# Adjusting pressure to reach a chosen minimum direct gap in AlInO3 (P6_3/mmc)

For AlInO3 (P6_3/mmc), I searched for the pressure that brings the minimum direct gap to 2.812 eV ± 0.020 eV. All runs used PBEsol+D3(BJ) in SIESTA 5.4.2. In this setup, runs are possible only at 0, 3, 6 and 9 GPa.

The first run, at 0 GPa, gave 2.576 eV. Because the first result was too low at the extreme setting, only one side of the range is left to search. I took 6 GPa next and obtained 2.807 eV. The result lies within the tolerance of the target, so no further runs are needed.